The task is to find which of 10 crystals that contain molybdenum has a density of 10.0 g/cm³, to within 0.2 g/cm³. The density is calculated for one candidate at a time with PBE in the unnamed plane-wave code. The mean atomic mass of each candidate is already known and is listed below.

| candidate | mean atomic mass (u) |
|---|---|
| WMoGe4 (Pmc2_1) | 95.05 |
| MoS (NiAs type) | 64.00 |
| SrMo (P3_221) | 91.78 |
| BaMoC2 (P4/mmm) | 64.33 |
| CdMo3 (Cu3Au type) | 100.06 |
| MoP (rock salt) | 63.46 |
| Mo3Si (Cmmm) | 78.98 |
| MoS3 (P4/mmm) | 48.03 |
| Mo2As (R-3m) | 88.94 |
| Ti3MoSi8 (P4/mmm) | 38.69 |

Among crystals that contain molybdenum, a higher mean atomic mass has generally gone with a higher density in earlier results, and the search is steered accordingly.

First candidate: MoP, giving a density of 6.9 g/cm³. This is below the target, so a crystal with a higher mean atomic mass was chosen next: SrMo, whose mean atomic mass is 91.78 u. It gives 5.9 g/cm³. The result for SrMo does not follow the trend with mean atomic mass, so the mean atomic mass is clearly not all that counts. Next comes CdMo3, chosen for its higher mean atomic mass of 100.06 u because the last result was too low, and it yields 10.1 g/cm³. The result lies within tolerance of the target of 10.0 g/cm³, so the search closes with this crystal.